The question is at which share of Cd replaced by Hg the density of states near the Fermi level of CdO (rock salt) reaches 0.22 states/eV per atom, within 0.01 states/eV per atom. It is answered by HSE06 calculations in the unnamed plane-wave code. The runs are restricted to 25, 50, 75 and 100 %.

At 50 %, a value of 0.14 states/eV per atom is found in the first run. The value is too low. Since the direction is not yet known, 25 % is tried next, and 0.07 states/eV per atom is obtained. The linear estimate from the last two runs is about 79 %. At 75 %, the closest setting available, 0.22 states/eV per atom is obtained. This result is accepted, as it falls within the tolerance of the target. The search required three runs.